This section seeks the pressure for which FeNi3 (R-3m) attains a volume per atom of 10.58 Å³, allowing a deviation of 0.03 Å³. The volume per atom is calculated with EAM using LAMMPS 22 Jul 2025. Runs were possible at 0, 3, 6, 9 and 12 GPa only, and the discussion below is confined to these settings.

As a starting point, the calculation at 9 GPa gives 10.32 Å³. At 6 GPa, the calculation gives 10.45 Å³. This setting was selected because the preceding value was too low and because pressure lowers the volume per atom.

Linear estimation from the two latest runs suggests a setting of about 3.0 GPa. The nearest available choice, 3 GPa, is calculated next and yields 10.59 Å³. With 10.59 Å³ at 3 GPa, the target of 10.58 Å³ is met, and the search ends after three runs.